The question was which of 11 crystals that contain antimony would reach an elastic constant C33 of 45 GPa, to within 3 GPa. To answer it, the elastic constant C33 was calculated for one candidate after another with PET-MAD-S 1.6, using UPET.

Before the search, the mean nearest-neighbour distance of each candidate was collected from earlier calculations:

\begin{tabular}{lrr}
\hline
candidate & structure & mean nearest-neighbour distance (Å) \\
\hline
InPt6Sb & P4/mmm & 2.851 \\
Al3SbAs2 & P3m1 & 2.496 \\
LiSbSe2 & R-3m & 2.832 \\
LiSbTe2 & P-3m1 & 3.029 \\
LiCu4Sb2P & P4/mmm & 2.448 \\
Ga3InSb4 & P3m1 & 2.679 \\
BSbAsP & R3m & 2.136 \\
GaInSb2 & R-3m & 2.915 \\
In4GeSb2Se & I-42m & 2.690 \\
Ca2SbCl & P3m1 & 2.888 \\
Al3In2SbAs4 & R3m & 2.507 \\
\hline
\end{tabular}

The choice was guided by earlier results for crystals that contain antimony, in which a larger mean nearest-neighbour distance was mostly found together with a lower elastic constant C33.

First, Ga3InSb4 was calculated, giving an elastic constant C33 of 101 GPa.

Since the result was above the target, I moved to a larger mean nearest-neighbour distance and took GaInSb2 (2.915 Å). This gave 69 GPa.

The value was too high. The next candidate therefore had a larger mean nearest-neighbour distance: LiSbTe2, with 3.029 Å, which gave 46 GPa.

This was the crystal that was being looked for, so the search ended.